## Finding the biaxial strain in the (010) plane that gives YSc6N7 (C2/m) the right strain normal to the plane

The question is which biaxial strain in the (010) plane gives YSc6N7 (C2/m) a strain normal to the plane of -0.91 %, within a tolerance of 0.09 %. Each step is a calculation with TPSS, carried out in VASP. Because runs can only be performed at -2, -1, +1 and +2 %, the question comes down to choosing among these settings.

To begin with, a run at +1 % gives -0.45 %. It is known that a crystal that is stretched in a plane usually gets thinner across it. Since the value found so far is too high, the search shifts accordingly to +2 %, where the result is -0.86 %. The result sits close enough to the target to count as a hit, and the search finishes after two runs.